## Dependence of the band gap of W2TeSe3 (P3m1) on the biaxial strain in the (0001) plane

The question here is which biaxial strain in the (0001) plane gives W2TeSe3 (P3m1) a band gap of 0.653 eV, within 0.020 eV. It is answered by a series of r2SCAN+rVV10 calculations in VASP. All structures had first been relaxed using rev-vdW-DF2, and these calculations start from the relaxed geometries. Calculations are available only at the settings 0, +1, +2 and +3 %.

The search begins at 0 %, where the result is 0.953 eV. First run: extreme setting, value too high. Only the settings on one side remain, so +1 % comes next. Result: 0.828 eV.

From the last two runs, a linear estimate puts the target at roughly +2.4 %. At +2 %, the nearest setting available, the result is 0.644 eV. The result falls within the tolerance, which ends the search after three runs.